## Search over pressure for a target density of ZnCdO2 (P3m1)

The question addressed is at which pressure the density of ZnCdO2 (P3m1) reaches 6.353 g/cm³, within 0.050 g/cm³. This is answered by PET-OMat-S+D3(BJ) calculations in UPET. For this question, results can be obtained at 0, 5, 10 and 20 GPa only.

A first run was made at 0 GPa, giving 6.101 g/cm³. The value obtained so far is too low. Since pressure raises the density, the next run is made with 5 GPa, which gives 6.364 g/cm³. The result lies within the tolerance of the target, and no further runs are made. In total, two runs were required. By interpolation between the runs, a value of exactly 6.353 g/cm³ is expected at about 4.79 GPa.